The task was to find a crystal with an elastic constant C12 of 125.0 GPa, within 4.0 GPa, among 13 crystals of space group P-3m1. Calculations used SevenNet-l3i5 in SevenNet 0.13.0, one crystal after another. Earlier calculations gave the mean nearest-neighbour distance of each candidate. The table lists them.

| candidate | mean nearest-neighbour distance (Å) |
|---|---|
| W2MoO9 | 1.9276 |
| Mn3Zn2Au | 2.6036 |
| Nb4BPTe2 | 2.5183 |
| In3CuAu2 | 2.7439 |
| Al2Mo4CN | 2.2862 |
| HfMo2N3 | 2.2087 |
| Ga3Te2S | 2.7815 |
| Hf2TiC3 | 2.2634 |
| Ti3V3Al2C4 | 2.1826 |
| Sc2InN3 | 2.2828 |
| Cu5AuSn6 | 2.6430 |
| Al2GaInO6 | 1.9341 |
| MnNiP2 | 2.3177 |

The choice followed earlier results for crystals of space group P-3m1. In these, the elastic constant C12 was mostly lower where the mean nearest-neighbour distance was larger. The search began with In3CuAu2, which gave 62.9 GPa. The value fell short, so we moved to a smaller mean nearest-neighbour distance. Nb4BPTe2, at 2.5183 Å, gave 91.6 GPa. A straight line through the last two results put the target at a mean nearest-neighbour distance of about 2.2558 Å. Of the crystals left, Hf2TiC3 came nearest, with 2.2634 Å. It gave 128.4 GPa. This was the one. It met the target of 125.0 GPa, and the search ended after three runs.